We looked for a crystal with a density of 8.812 g/cm³, within 0.200 g/cm³, among 9 crystals of space group I4/mmm. Each candidate was calculated in turn with MACE-MPA-0 in MACE.

Before the search, the mean atomic mass of every candidate was available. These values are listed in the table that follows.

| candidate | mean atomic mass (u) |
|---|---|
| Sc5In2N7 | 39.5 |
| Fe2O3 | 31.9 |
| Y2CoO4 | 43.0 |
| W4Mo3 | 146.2 |
| K2SrSb2O7 | 43.4 |
| LaRh2Ge2 | 98.0 |
| NbSi2 | 49.7 |
| Ti2Pb3O7 | 69.1 |
| Gd2BiO2 | 111.1 |

In choosing among the candidates, use was made of earlier results for crystals of space group I4/mmm: those with a higher mean atomic mass had mostly shown a higher density. The first candidate was LaRh2Ge2, whose density came out at 8.570 g/cm³. The result fell short of the target, and a candidate with a higher mean atomic mass was chosen, Gd2BiO2 at 111.1 u. This gave 8.716 g/cm³. This crystal was therefore the one sought, and the search ended after two runs.